# Se2C (Pa-3): pressure required for a target volume per atom

Calculations with r2SCAN+rVV10 in VASP serve to find the pressure at which the volume per atom of Se2C (Pa-3) equals 21.700 Å³ within 0.400 Å³. No settings other than 0, 1.5, 3 and 6 GPa were accessible to the calculations.

The first run, at 1.5 GPa, gives 25.997 Å³. It is known that pressure lowers the volume per atom. As the current value is too high, the next run uses 6 GPa and gives 21.948 Å³. This is close enough to the target, and two runs suffice.